### Screening crystals that contain sulfur by minimum direct gap

Among 10 crystals that contain sulfur, we want one whose minimum direct gap is 1.18 eV, within 0.20 eV. The minimum direct gap comes from G0W0@PBE calculations in ABINIT 10.8.3, one crystal at a time. Before these calculations, the structures were relaxed with a different method, PBE. Below is the mean atomic mass of each candidate. These values are already known.

| candidate | structure | mean atomic mass (u) |
|---|---|---|
| ZrSO | P4/nmm | 46.43 |
| BaS | rock salt | 84.70 |
| Li2S | antifluorite | 15.31 |
| ZnS | wurtzite | 48.72 |
| MgZnCdS3 | P3m1 | 49.71 |
| LiYSO | P3m1 | 35.98 |
| CaS | rock salt | 36.07 |
| ZnHgS2 | P3m1 | 82.52 |
| LaBiS3 | P3m1 | 88.81 |
| Cd3SeS2 | P3m1 | 80.05 |

Earlier results for crystals that contain sulfur show a pattern. Those with a higher mean atomic mass mostly have a smaller minimum direct gap. This guides our choice.

We start with ZnS. Its minimum direct gap comes out as 3.17 eV.

The result is too high. Next comes a crystal with a higher mean atomic mass. We take ZnHgS2 (82.52 u) and get 0.91 eV.

The linear estimate for the mean atomic mass is about 78.48 u. No crystal left matches it exactly. Cd3SeS2 comes closest with 80.05 u and gives 1.28 eV.

This value is close enough to 1.18 eV. We have found our crystal.